# Finding the pressure at which In2BiSb (P4mm) reaches a given mean nearest-neighbour distance

I looked for the pressure at which the mean nearest-neighbour distance of In2BiSb (P4mm) comes to 3.0758 Å, within 0.0020 Å, using PBE+D3(BJ) in the unnamed plane-wave code. The available settings for runs are 0, 1.5, 3 and 6 GPa, and no others.

Starting at 3 GPa gives 3.0513 Å. The value so far is too low. Since pressure usually brings the atoms closer together, the next run was 1.5 GPa, which gave 3.0617 Å. Drawing a straight line through the last two results puts the target near −0.5 GPa. I ran the nearest setting, 0 GPa, and got 3.0753 Å. The result is within the tolerance. The search is finished after three runs.

Here are the runs, in the order in which they were made:

| pressure (GPa) | mean nearest-neighbour distance (Å) |
|---|---|
| 3 | 3.0513 |
| 1.5 | 3.0617 |
| 0 | 3.0753 |